This entry records a search for the biaxial strain in its plane at which MgAl2H8 (single layer) attains a band gap of 5.278 eV to within 0.009 eV, using r2SCAN in VASP. For this question the available runs cover 0, +0.5, +1 and +1.5 % only.

The opening run is made at 0 % and comes out at 5.395 eV. Too high at the extreme setting, so the next run moves inward. At +0.5 % the result is 5.334 eV. A linear estimate from the last two results puts the target near +0.96 %, so the next run is at +1 %, the closest setting available, and gives 5.276 eV. The value is close enough to the target of 5.278 eV, which ends the search after three runs.